The question is which of 11 crystals of 5 elements has a formation energy within 0.1000 eV/atom of −2.7817 eV/atom. MACE-MPA-0 calculations in MACE 0.3.16 are done for one candidate at a time.

For each candidate, the mean nearest-neighbour distance is already known from earlier calculations and is shown in the table.

\begin{tabular}{lrr}
\hline
candidate & structure & mean nearest-neighbour distance (Å) \\
\hline
Ba4ScTa2SbO12 & P4/mmm & 2.203 \\
ZnAl2Ga2CdO8 & C2/m & 1.900 \\
Sr4Ti2TaNbO12 & I4/mmm & 2.141 \\
AlGaIn2As3N & Pm & 2.270 \\
ZrHfTi2Cr2N6 & C2 & 2.091 \\
Rb2Ti2Cu2PN3 & Fmm2 & 2.220 \\
Sr2TiTaNi2As4 & C222 & 2.662 \\
Ba3SrTaNbO9 & P3m1 & 2.191 \\
LaDyRu6BC3 & P-6m2 & 2.301 \\
AlGaIn2As3P & R3m & 2.515 \\
Ca3Li3SbAsP & P-6 & 2.852 \\
\hline
\end{tabular}

The choice was guided by earlier results for crystals of 5 elements, in which a larger mean nearest-neighbour distance mostly comes with a higher formation energy.

For the first candidate, Sr4Ti2TaNbO12, the result is −3.1591 eV/atom.

Since the value is too low, the next candidate should have a larger mean nearest-neighbour distance. Rb2Ti2Cu2PN3 (2.220 Å) is chosen and gives −0.5465 eV/atom.

A straight line through the last two results puts the target at a mean nearest-neighbour distance of about 2.152 Å. Of the candidates left, Ba3SrTaNbO9 comes nearest, with 2.191 Å, and it gives −3.0596 eV/atom.

The value is under the target. Next is Ba4ScTa2SbO12, whose mean nearest-neighbour distance is larger, at 2.203 Å. The result is −2.9391 eV/atom.

Based on the results and the rule used to guide the search, the crystal sought should have a mean nearest-neighbour distance between 2.203 Å and 2.220 Å. None of the remaining candidates falls within these limits, so the search was stopped. The nearest value came from Ba4ScTa2SbO12 (−2.9391 eV/atom).